For AlNi (CsCl type), the share of Al replaced by Ge was sought at which the density equalled 8.69 g/cm³ to within 0.10 g/cm³. All runs used r2SCAN in the unnamed code. Runs were restricted to 0, 25, 50, 75 and 100 %.

The search started at 50 %, which gave 7.56 g/cm³. This was too low. With only one run, the direction was not yet known, so a second run was made at 75 %. It gave 8.13 g/cm³. A straight-line estimate through the last two results gave roughly 100 %. Rounded to the nearest available setting, 100 %, this yielded 8.62 g/cm³. That value lay within the tolerance, and the search was closed.